At which biaxial strain in the (001) plane does the strain normal to the plane of MnCd2Cu (P4/mmm) come to -2.21 %, within 0.40 %? Calculations with PBE in VASP 6.6.1 are used to answer this. Only the settings -2.4, -1.2, +1.2 and +2.4 % were available for the runs.

At -1.2 %, the first run yields 2.34 %.

It is known that a crystal that is stretched in a plane usually gets thinner across it. With the current value too high, this points to +1.2 %, and the result there is -2.04 %. With this value inside the tolerance, the search stops after two runs.